Task: find the biaxial strain in the (0001) plane at which the in-plane stress of Al3Ga3SbAs5 (P3m1) reaches 1.120 GPa, within 0.200 GPa. We answer this with GFN1-xTB calculations in tblite. Pick the setting from this list: -2, -1, +1 and +2 %. Other values cannot be run.

The first run is at -1 %. It gives -1.264 GPa.

With +1 % we get 1.156 GPa. We chose this setting because the last value was too low and more stretching needs more tensile stress. This lies within the tolerance. The search took two runs.